PdTe2 (CdI2 type): biaxial strain in the (0001) plane required for a given mean nearest-neighbour distance

Problem: at which biaxial strain in the (0001) plane does the mean nearest-neighbour distance of PdTe2 (CdI2 type) reach 2.6926 Å, within 0.0020 Å? Calculations with PBEsol in GPAW answer this. Only the following settings are available for calculation: 0, +1.2, +2.4 and +3.6 %.

The search begins at +1.2 %, where the value is 2.7039 Å.

The current result is too high. It is known that stretching a crystal usually moves its atoms apart. The search therefore moves to 0 %, which yields 2.6934 Å.

This meets the target 2.6926 Å within the tolerance. The search ends, having taken two runs.